# Matching a target maximum zone-centre phonon frequency without LO shift among crystals that contain palladium

This search uses PBE in Quantum ESPRESSO 7.5 to calculate the maximum zone-centre phonon frequency without LO shift of 11 crystals that contain palladium, one at a time, until one comes to 261 cm⁻¹ within 20 cm⁻¹. Here is the mean atomic mass of every candidate, which is known beforehand.

\begin{tabular}{lr}
\hline
candidate & mean atomic mass (u) \\
\hline
MgInPd2 (Heusler) & 88 \\
NiPd (P-3m1) & 83 \\
HgPd (P4/mmm) & 154 \\
Sr2PdO3 (Immm) & 55 \\
Rb2PdC2 (P-3m1) & 60 \\
AuPd3 (Cu3Au type) & 129 \\
MgPd (CsCl type) & 65 \\
MgPd3 (Cu3Au type) & 86 \\
LiPd2Ge (Heusler) & 73 \\
Mg4PdO6 (R-3c) & 27 \\
Ag2PdO2 (Immm) & 71 \\
\hline
\end{tabular}

Earlier results for crystals that contain palladium show that those with a higher mean atomic mass mostly have a lower maximum zone-centre phonon frequency without LO shift, which helps guide the choice.

1. The first candidate is Rb2PdC2, with a maximum zone-centre phonon frequency without LO shift of 1827 cm⁻¹.
2. Too high, so the next pick has a higher mean atomic mass. That is HgPd, at 154 u, and it comes out at 149 cm⁻¹.
3. Since the value falls short, we turn to MgInPd2, with a lower mean atomic mass of 88 u. The result is 235 cm⁻¹.
4. That is too low, so a crystal with a lower mean atomic mass is next: NiPd, whose mean atomic mass is 83 u. It gives 263 cm⁻¹.

That is a match, which ends the search after four runs.